The task is to find, among 10 crystals that contain lutetium, a crystal whose elastic constant C12 is 63.45 GPa, within 5.00 GPa. Each candidate is calculated in turn with PBEsol as implemented in VASP 6.6.1. Values of the mean nearest-neighbour distance are already available for all candidates from earlier calculations and are summarized in the following table.

| candidate | structure | mean nearest-neighbour distance (Å) |
|---|---|---|
| LuYCuOs | F-43m | 2.8986 |
| Lu2Zr2O7 | Fd-3m | 2.1129 |
| LuYAl2O6 | R3 | 1.9959 |
| LuYZnOs | F-43m | 2.9315 |
| LuGaIn2O6 | P-6m2 | 2.0671 |
| LuCuO3 | cubic perovskite | 2.0128 |
| LuYMgAl | F-43m | 3.1184 |
| Lu3MgO | Pm-3m | 2.5192 |
| LuGaO3 | R3c | 1.9824 |
| LuBi2BrO4 | P4/mmm | 2.3891 |

Earlier results for crystals that contain lutetium show a tendency for the elastic constant C12 to be lower when the mean nearest-neighbour distance is larger. This is used to guide the selection.

For LuGaO3, the first candidate, the elastic constant C12 comes out as 167.11 GPa. The value exceeds the target, so we turn to a larger mean nearest-neighbour distance and calculate LuYMgAl (3.1184 Å), which yields 49.41 GPa. A straight line through the last two results puts the target at a mean nearest-neighbour distance of about 2.9829 Å. Of the crystals left, LuYZnOs comes nearest, with 2.9315 Å, and gives 92.56 GPa. For the wanted crystal, the guiding rule and the computed results point to a mean nearest-neighbour distance in the range from 2.9315 Å to 3.1184 Å. None of the candidates not yet tried lies within that range, and so the search stops after the three runs. The nearest value we obtained was 49.41 GPa, for LuYMgAl.